Target: minimum direct gap of Mg4H2O5 (P-3m1) equal to 4.21 eV ± 0.01 eV, varying the strain along [1-100] under uniaxial stress. Method: LDA, run in CP2K. All calculations use structures previously relaxed with PBE+D3(BJ). The set of permitted settings is restricted to 0, +0.5, +1 and +1.5 %.

The search begins at +0.5 %, where the value obtained is 4.17 eV. The value falls short of the target, and the direction of the dependence is not yet known. A second run at +1 % gives 4.14 eV.

Assuming a straight line through the last two results, the target lies near −0.17 %. The run is made at the closest available setting, 0 %, and gives 4.20 eV. With this result the target of 4.21 eV is reached within the tolerance, and the search stops.